We want a Fermi velocity of 6.39 ×10⁵ m/s for MoP (WC type), within 0.01 ×10⁵ m/s. The setting to change is the strain along [0001] under uniaxial stress. All runs are PBEsol calculations in VASP 6.6.1. The choice is limited to -0.8, 0, +0.8 and +1.6 %. A run at a setting in between is not possible.

The first run, at -0.8 %, gives 6.21 ×10⁵ m/s.

The first run used the setting at one end of the range, and its result was too low. Only settings on one side remain. The next run uses 0 % and gives 6.32 ×10⁵ m/s.

Fit a straight line to the last two points. It predicts the target at about +0.51 %. So we try +0.8 %, which gives 6.40 ×10⁵ m/s.

That is within the tolerance, so the search stops here.